At what biaxial strain in the (0001) plane is the density of AlInBiP (R3m) equal to 5.97 g/cm³, within 0.02 g/cm³? We settle this with PBEsol calculations in GPAW. Calculations can be done at -4.5, -3, -1.5 and 0 % and at no other settings.

Our first calculation is at 0 %, and it gives 5.59 g/cm³. So far the result is too low. We know that stretching a crystal usually lowers its density. That points us to -3 %, and this run gives 5.84 g/cm³.

The last two runs, joined by a straight line, point to roughly -4.6 %. We take -4.5 %, the nearest option, which gives 5.96 g/cm³. This is within the tolerance, and no further runs are needed.

The following table gathers the runs discussed above and keeps the order in which they were run.

```
strain (%)  density (g/cm³)
0                      5.59
-3                     5.84
-4.5                   5.96
```